Runs with PBEsol in VASP 6.6.1 are used to find the biaxial strain in the (001) plane at which LaCo2As2 (I4/mmm) reaches a mean nearest-neighbour distance of 2.4769 Å. A deviation of up to 0.0020 Å is accepted. Runs are possible only at -1.5, 0, +1.5 and +3 %.

We start at 0 %. The result is 2.4907 Å. The current value is too high. The next setting follows from physics, because stretching a crystal usually moves its atoms apart. We choose -1.5 %. It yields 2.4778 Å. The result lies within the tolerance. No further runs are needed.